# Finding the biaxial strain in the (110) plane at which TiO2 (I4_1/amd) reaches a target density

The task is to find the biaxial strain in the (110) plane at which TiO2 (I4_1/amd) has a density of 3.99 g/cm³, to within 0.01 g/cm³. Calculations with r2SCAN+rVV10, performed in VASP, provide the answer. Only the settings -3, -2, -1 and 0 % can be used in the calculations.

A first calculation is made at -2 %. The result is 3.95 g/cm³. It is known that stretching a crystal usually lowers its density. With the present value too low, the search therefore continues with -3 %, and the result is 3.99 g/cm³. The result falls within the tolerance, and the search stops after two runs.